Among 12 crystals of space group R-3m, the search looks for one whose volume per atom comes to 8.761 Å³, give or take 0.600 Å³, calculating candidates one by one with SevenNet-0 in SevenNet 0.13.0. The mean atomic mass of all candidates is already available and is shown below.

| candidate | mean atomic mass (u) |
|---|---|
| Al4CoAgRu2 | 59.61 |
| Hf5CN4 | 96.05 |
| TiCrC2 | 30.97 |
| Ti3Mo2 | 67.10 |
| ScTiC2 | 29.21 |
| TlCuF4 | 57.32 |
| CuSbSe2 | 85.81 |
| CdZnS2 | 60.48 |
| InFe2Co4Ge | 66.86 |
| CdPbSe2 | 119.39 |
| CoNi3Pd4 | 82.59 |
| Sn2Pb3Se3S2 | 116.01 |

In earlier calculations on crystals of space group R-3m, a higher mean atomic mass has mostly been accompanied by a larger volume per atom, which gives the search a sensible direction.

The calculation begins with CdPbSe2 and returns 26.707 Å³. Being too high, the result points towards a lower mean atomic mass, so TiCrC2 is tried next. Its mean atomic mass is 30.97 u, and it yields 9.159 Å³. This result is close enough to the target of 8.761 Å³, which makes this crystal the one sought.